### Setting the biaxial strain in the (0001) plane to obtain a given strain normal to the plane for Zn3CdO4 (P3m1)

Using PBEsol in Quantum ESPRESSO 7.5, we determine the biaxial strain in the (0001) plane at which Zn3CdO4 (P3m1) attains a strain normal to the plane of −1.541 %, to within 0.100 %. We compute this quantity only at -1.5, -0.75, +0.75 and +1.5 %.

We start at +0.75 % and obtain −0.770 %. With the current value too high, we turn to +1.5 %, because a crystal that is stretched in a plane usually gets thinner across it. This run yields −1.508 %. This result lies within the tolerance, and the search ends.